**Determination of the pressure at which NbMnP2 (P-3m1) reaches a specified mean nearest-neighbour distance**

At which pressure does the mean nearest-neighbour distance of NbMnP2 (P-3m1) come to 2.346 Å, to within 0.001 Å? Calculations with AM05 in VASP are used to answer this. Calculations are available only at the following settings: 0, 1.5, 3 and 4.5 GPa.

The initial setting is 0 GPa, and the corresponding result is 2.353 Å. So far the result is too high. It is known that pressure usually brings the atoms closer together. The search therefore moves to 3 GPa, which yields 2.340 Å. A linear estimate based on the last two results places the target near 1.6 GPa. The closest setting that can be used is 1.5 GPa, and it yields 2.346 Å. The run at 1.5 GPa, giving 2.346 Å, satisfies the target of 2.346 Å. In all, three runs were made.